The question for ZrHfTa2NbC5 (Imm2) is at which biaxial strain in the (001) plane its in-plane stress reaches -9.20 GPa, within 2.00 GPa. We are answering it with PBEsol calculations in VASP. Runs are only possible at -3, -1.5, +1.5 and +3 %.

Starting from -3 %, we get -21.53 GPa. So far the result is too low. Since more stretching needs more tensile stress, we moved to -1.5 % next, and that gave -10.13 GPa. We are now within the tolerance of the target, so no further runs are needed. In total the search took two runs.